For LaS (rock salt), where does the density hit 5.8 g/cm³, to within 0.1 g/cm³, as we vary the share of S replaced by Se? We find out with PBE in Quantum ESPRESSO. We're limited here, because the only settings available for a run are 0, 25, 50, 75 and 100 %.

The first run is at 75 %, and it comes out at 6.2 g/cm³. That's above the target. Since one run can't tell us the direction, we add a run at 25 %, which gives 5.8 g/cm³. That is close enough, and with two runs made the search is finished.